Finding the right pressure for a chosen density in YB2 (P6/mmm)

For YB2 (P6/mmm), the aim is a density of 5.130 g/cm³, within 0.020 g/cm³. The question is what pressure gets there, and r2SCAN calculations in the unnamed plane-wave code answer it. Here the choice is restricted: a run can be set up at 0, 3, 6 and 12 GPa, but nowhere else.

At 6 GPa, the starting point, the result is 5.209 g/cm³. The result so far is too high, and physics points the way: pressure raises the density. Moving accordingly to 3 GPa gives 5.125 g/cm³. Close enough: the search is complete. For exactly 5.130 g/cm³, interpolation between the runs gives a setting of about 3.18 GPa.